This example searches among 13 crystals that contain arsenic. The goal is a minimum optical phonon frequency of 43.45 cm⁻¹, within 3.00 cm⁻¹. Each run calculates one candidate with LDA in CP2K. Start with what is known. Earlier calculations give the following volumes per atom for the candidates.

| candidate | structure | volume per atom (Å³) |
|---|---|---|
| Al2InSbAs2 | Imm2 | 25.757 |
| CdSiAs2 | P3m1 | 23.860 |
| AlInAsP | Pmm2 | 23.496 |
| ZrTiCo2As2 | P-4m2 | 14.748 |
| GaBAsP | R3m | 16.417 |
| InAgAsCl | P3m1 | 26.512 |
| GaIn3SbAs3 | Amm2 | 27.769 |
| Al3AsP2 | I-4m2 | 20.748 |
| Ga2InAs3 | P3m1 | 24.017 |
| Cd2Sn2AsP3 | C2 | 25.019 |
| Al4SbAs3 | R3m | 23.777 |
| AlGaSbAs | I2_12_12_1 | 25.029 |
| In2SbAs | P3m1 | 30.637 |

Among crystals that contain arsenic, a larger volume per atom mostly goes with a lower minimum optical phonon frequency. This is known from earlier results, and it guides our choice.

The search begins with InAgAsCl, which gives 26.22 cm⁻¹. Too low. We move to a smaller volume per atom and choose Ga2InAs3 (24.017 Å³). This gives 44.17 cm⁻¹. This crystal meets the target of 43.45 cm⁻¹. We stop after two runs.